Screening crystals that contain oxygen for a target band gap

Which of 8 crystals that contain oxygen has a band gap of 3.66 eV, within 0.20 eV? We calculate the band gap one candidate at a time with PBE+D3(BJ) in GPAW 26.7.0. Before the calculations, the structures were relaxed using PBE. We list the known mean atomic mass for each candidate here.

| candidate | structure | mean atomic mass (u) |
|---|---|---|
| BaPbO3 | Imma | 78.51 |
| Te2SeO9 | P-3m1 | 39.85 |
| ZnAl4CdO8 | F-43m | 29.55 |
| SiO2 | P3_121 | 20.03 |
| MgZnO2 | P4/nmm | 30.42 |
| GeSnO4 | P2_1/c | 42.56 |
| SiGeO4 | C222_1 | 27.45 |
| Sn2CO6 | C222 | 38.38 |

Earlier results for crystals that contain oxygen show that those with a higher mean atomic mass mostly have a smaller band gap, which guides our choice among them.

The first result, for SiGeO4, is 4.26 eV. To bring the value down, the search moves to a higher mean atomic mass and takes MgZnO2 (30.42 u), which gives 1.87 eV. The value is too low, and ZnAl4CdO8, having a lower mean atomic mass of 29.55 u, is therefore examined. It gives 3.10 eV. The search ends without a hit. Going by the results so far and the rule we followed, the mean atomic mass of the wanted crystal should lie between 27.45 u and 29.55 u. None of the untried candidates meets this. For reference, the nearest result was 3.10 eV, for ZnAl4CdO8.